### Worked example: tuning the static permittivity of LiH (rock salt) through the biaxial strain in the (111) plane

Problem: at which biaxial strain in the (111) plane does the static permittivity of LiH (rock salt) reach 13.6, within 0.1? We answer this with PBEsol calculations in VASP. Calculations are available only at the following settings: -3, -2, -1 and 0 %.

Starting at 0 %, the calculation yields 14.0.

Here the first result is too high, and it came from an extreme setting. That leaves settings on one side only. Taking −1 % next, we obtain 13.6.

That value lies close enough to the target of 13.6, and the search stops after two runs.